Finding the biaxial strain in the (001) plane that gives BaZr2PbO6 (Pmm2) the band gap we want

Our task is to find the biaxial strain in the (001) plane at which BaZr2PbO6 (Pmm2) has a band gap of 3.69 eV, within 0.01 eV. We shall do this by running r2SCAN calculations in GPAW. We are limited to a fixed set of settings here, namely 0, +1, +2 and +3 %, so no other values can be chosen.

Starting at 0 %, we obtain 3.89 eV.
Our first run sat at one end of the range of settings, and the value it gave was too high. The only way forward is towards the other end, so we try +2 % next and obtain 3.69 eV.
That falls within the tolerance, and the search is complete.